**Selection from crystals that contain carbon by elastic constant C11**

To find which of 10 crystals that contain carbon reaches an elastic constant C11 of 227.92 GPa within 10.00 GPa, the elastic constant C11 is calculated for one candidate after another with MACE-MPA-0 in MACE. Previously calculated formation energy for each candidate:

| candidate | formation energy (eV/atom) |
|---|---|
| TiNbPC (P4/mmm) | -0.554 |
| Mn6Hg2CN (P4/mmm) | -0.019 |
| Hf2WC3 (I4/mmm) | -0.635 |
| Ti2NiCN2 (P3m1) | -0.795 |
| ZrSiC2 (R3m) | 0.139 |
| Si4GeC5 (P3m1) | -0.132 |
| HfTiC2 (P4/nmm) | -0.894 |
| Ni3HgC (Pm-3m) | 0.131 |
| Ti4AlInC2 (P-6m2) | -0.726 |
| Si2GeC3 (P3m1) | -0.041 |

The choice follows a trend seen in earlier results for crystals that contain carbon: where the formation energy is higher, the elastic constant C11 is mostly lower.

For Si4GeC5, the first candidate, the elastic constant C11 comes out as 432.39 GPa.

The value is above the target, so ZrSiC2 comes next. Its formation energy, 0.139 eV/atom, is higher, and its result is 110.85 GPa.

From the last two points, a linear estimate points to a formation energy of roughly 0.040 eV/atom. Mn6Hg2CN, with -0.019 eV/atom, is the nearest candidate left. Its result is 198.15 GPa.

A straight line through the last two results puts the target at a formation energy of about -0.073 eV/atom. Of the remaining candidates, Si2GeC3 comes nearest, with -0.041 eV/atom. It gives 415.80 GPa.

After four runs, no match was found. The results so far and the rule that guided the search place the wanted formation energy between -0.041 eV/atom and -0.019 eV/atom, and no untried candidate falls in that range. The closest result was that of Mn6Hg2CN, at 198.15 GPa.